Using the chgnet package with CHGNet 0.3.0, candidates from 10 crystals that contain tin are calculated one by one until one has a longitudinal speed of sound of 5.0 km/s within 0.2 km/s.

Listed below is the volume per atom for each candidate, taken from earlier calculations.

| candidate | volume per atom (Å³) |
|---|---|
| VSn3O8 (Immm) | 12.0 |
| SnSe (rock salt) | 27.8 |
| BaSnO3 (cubic perovskite) | 14.7 |
| SnPbO3 (cubic perovskite) | 14.1 |
| K2SnF6 (P-3m1) | 16.8 |
| MgSnO3 (cubic perovskite) | 13.1 |
| SnSO (P2_13) | 16.2 |
| CaSnO3 (cubic perovskite) | 13.5 |
| SrSnO3 (cubic perovskite) | 13.9 |
| CuSnPF (P4/mmm) | 18.2 |

For crystals that contain tin, a larger volume per atom has mostly gone with a lower longitudinal speed of sound in earlier results. The choice is guided by that. First up: CuSnPF, with a longitudinal speed of sound of 4.1 km/s. Too low. Turning to a smaller volume per atom, the next candidate is SnSO (16.2 Å³), which gives 5.2 km/s. This is the crystal that was looked for. It meets 5.0 km/s, and the search needed two runs.